The task: find the strain along [001] under uniaxial stress at which SrZrO3 (I4/mcm) has a volume per atom of 14.256 Å³, to within 0.010 Å³. Each run is a PBE calculation in VASP. Only the settings -1.6, -0.8, 0, +0.8 and +1.6 % are available for runs.

The first run, at 0 %, gives 14.207 Å³. The value is too low. Since stretching a crystal usually gives it more volume, the next setting to try is +0.8 %, which gives 14.258 Å³.

This is within the tolerance, so the search stops here. Between the runs, exactly 14.256 Å³ would lie at about +0.769 %, by interpolation.